For Bi (P4/nmm), we seek the pressure giving a mean nearest-neighbour distance of 3.2233 Å, with a tolerance of 0.0030 Å, from PBE calculations carried out in Quantum ESPRESSO. Calculations are available only at 0, 1.5, 3 and 4.5 GPa.

At 0 GPa, the first calculation yields 3.2706 Å.
It is known that pressure usually brings the atoms closer together. As the result was too high, the search moved to 3 GPa and obtained 3.2217 Å.
The target of 3.2233 Å is thus met within the tolerance, and the search stops here.
By interpolating between the runs, we estimate that exactly 3.2233 Å corresponds to about 2.90 GPa.